Among 10 crystals of space group Cm, we look for one with a transverse speed of sound of 2.00 km/s within 0.08 km/s, calculating candidates one at a time with SevenNet-0+D3(BJ) in SevenNet. For all candidates, the mean atomic mass is known beforehand and listed below.

| candidate | mean atomic mass (u) |
|---|---|
| Al2In4AsPN4 | 56.26 |
| Mg2ZnCd2HgO6 | 52.95 |
| TaIn2SbO8 | 55.03 |
| AlGaSe3 | 66.72 |
| MgZnGeO4 | 32.33 |
| Al2GaInO6 | 33.45 |
| YSc4GaN6 | 35.21 |
| TaNbAl2O8 | 37.98 |
| Mg2ZrTi3O10 | 27.71 |
| NaLi3Ta2Nb2O12 | 39.18 |

The choice uses the trend found earlier for crystals of space group Cm: a higher mean atomic mass mostly comes with a lower transverse speed of sound. We start with Mg2ZrTi3O10, whose transverse speed of sound comes out as 3.94 km/s. Since the result is too high, we turn to a higher mean atomic mass and take TaIn2SbO8 (55.03 u). It gives 2.17 km/s. A straight line through the last two points gives a mean atomic mass of about 57.65 u. We take Al2In4AsPN4, whose mean atomic mass of 56.26 u is nearest among those left, and obtain 2.18 km/s. Contrary to the rule of thumb, the result moved away from the target with Al2In4AsPN4. Factors other than the mean atomic mass play a role, and we go on. Being too high, the result calls for a higher mean atomic mass. AlGaSe3, with 66.72 u, gives 1.95 km/s. AlGaSe3 meets the target with 1.95 km/s, after four runs.